### Finding a wanted band gap among crystals of space group Pca2_1

One candidate at a time, PBEsol runs in Quantum ESPRESSO look for a crystal among 12 crystals of space group Pca2_1 with a band gap of 1.625 eV, within 0.200 eV.

From earlier calculations, the candidates have the following volumes per atom:

```
candidate  volume per atom (Å³)
MnTeS                      17.0
IrSbS                      18.3
ZrS2                       19.4
GaAlN2                     10.9
AlBN2                       7.8
LiSiNO                      9.8
ZrSe2                      22.4
InAlN2                     12.7
IrSbSe                     19.7
ZrO2                       11.2
PtGeSe                     18.2
PdSeS                      19.7
```

The choice is guided by earlier results for crystals of space group Pca2_1: a larger volume per atom has mostly come with a smaller band gap.

The first candidate, PtGeSe, gives 0.432 eV. The result is too low. Next comes MnTeS, whose volume per atom is smaller (17.0 Å³). It gives 0.000 eV. MnTeS breaks the rule of thumb and moves away from the target. Since volume per atom is not all that counts, the search goes on. Since the result falls short of the target, the next candidate is chosen with a smaller volume per atom. This is ZrO2, with a volume per atom of 11.2 Å³, and its calculation yields 3.864 eV. The result is too high. Next comes InAlN2, whose volume per atom is larger (12.7 Å³). It gives 1.550 eV. With this result the search has found its crystal, after four runs.